## A crystal with the wanted mean nearest-neighbour distance among crystals of space group Imm2

Here is how I searched 15 crystals of space group Imm2 for a mean nearest-neighbour distance of 2.4755 Å, within 0.0300 Å. The runs used PET-OMat-S in UPET, one candidate at a time.

The mean atomic mass is already known for every candidate. Here it is:

\begin{tabular}{lr}
\hline
candidate & mean atomic mass (u) \\
\hline
ZnCd2S3 & 64.4 \\
BaSrRu2O6 & 52.3 \\
Ge2Sn & 88.0 \\
CoCuRu & 74.5 \\
ZnCd3SeS3 & 72.2 \\
V4Ni4N & 50.3 \\
Ga5Sb3As2 & 86.4 \\
Al2GaIn2As5 & 72.8 \\
Al5Cu3Ir & 57.5 \\
AlIn2SbP2 & 73.4 \\
AlGa4AsP4 & 50.5 \\
ScSbTe2Se & 100.2 \\
GaSbTe2S & 95.7 \\
Si3Ge7 & 59.3 \\
ZrHf3N4 & 85.3 \\
\hline
\end{tabular}

Earlier results help here. For crystals of space group Imm2, those with a higher mean atomic mass mostly show a larger mean nearest-neighbour distance. So the mean atomic mass guides the search.

The first run was for BaSrRu2O6. It gave a mean nearest-neighbour distance of 2.1293 Å. The result was below the target. So I went to a higher mean atomic mass and chose CoCuRu (74.5 u). That gave 2.5350 Å. A straight line through the two latest results hits the target at a mean atomic mass of about 71.2 u. The best match left is ZnCd3SeS3, at 72.2 u, and it gave 2.4717 Å. That matches 2.4755 Å within the tolerance. This is the one. It took three runs.